# Searching crystals of space group C2/m for a target formation energy

Which of 9 crystals of space group C2/m has a formation energy of −0.5967 eV/atom, within 0.0900 eV/atom? We calculate the formation energy for one candidate at a time, with PBEsol in the unnamed plane-wave code.

The table below shows the mean nearest-neighbour distance for each candidate, taken from earlier calculations.

```
candidate	mean nearest-neighbour distance (Å)
AlCuAg	2.6301
Ta6Mo	2.7707
CaZrCo4Si4	2.3527
Mg5Zn2O7	2.0989
MnCo2Ni3	2.4259
ScZn2Al2InO8	1.9638
Pb8Te4Se3S	3.0673
Mn2P2O7	1.6420
VMoSi4	2.5561
```

The choice follows a trend from earlier results for crystals of space group C2/m: a larger mean nearest-neighbour distance mostly comes with a higher formation energy. The first candidate is Mg5Zn2O7. Its formation energy comes out as −2.3722 eV/atom. Below the target. Next comes Pb8Te4Se3S, with a larger mean nearest-neighbour distance of 3.0673 Å. It gives −0.4499 eV/atom. Too high. Ta6Mo has a smaller mean nearest-neighbour distance, 2.7707 Å. Its result is −0.0556 eV/atom. The rule of thumb fails for Ta6Mo. Its value moves the wrong way. The mean nearest-neighbour distance explains only part of the trend. The search continues. We need a lower value, so we move to a smaller mean nearest-neighbour distance. VMoSi4 has 2.5561 Å and gives −0.5651 eV/atom. This crystal fits the target of −0.5967 eV/atom. We end the search here.